**Selecting from crystals of space group Pmm2 that contain sulfur by their minimum direct gaps**

This section searches 14 crystals of space group Pmm2 that contain sulfur for one with a minimum direct gap of 1.560 eV, to within 0.060 eV. Candidates are calculated one at a time with PBEsol in GPAW.

The following table collects the formation energy of every candidate, taken from earlier calculations.

| candidate | formation energy (eV/atom) |
|---|---|
| Mg2Hg2Te3S | −0.5491 |
| AlGaTeS2 | −0.7129 |
| KYSO | −2.0938 |
| HgPbSeS | −0.2181 |
| CdPbSeS | −0.4012 |
| MgPbSeS | −0.7498 |
| ZnPbSeS | −0.4130 |
| Zr3TiS8 | −1.4249 |
| MgCdSeS | −0.9541 |
| Mg4TeSe2S | −1.1456 |
| CaGeCS | −0.0920 |
| Zn4Te3S | −0.4744 |
| RbYSO | −2.0692 |
| Cd3HgSe2S2 | −0.5022 |

Earlier results suggest a useful rule for crystals of space group Pmm2 that contain sulfur: where the formation energy is higher, the minimum direct gap is mostly smaller. The search followed this rule in choosing candidates.

The first candidate is Cd3HgSe2S2, and its minimum direct gap comes out as 0.266 eV. The value falls short of the target, and the search therefore moves to a lower formation energy. For RbYSO, with a formation energy of −2.0692 eV/atom, the result is 1.394 eV. As this is below the target, the next candidate is KYSO, whose formation energy of −2.0938 eV/atom is lower. Its calculation yields 1.585 eV. With this result the search is complete: this crystal is the one that was looked for, and it took three runs to find it.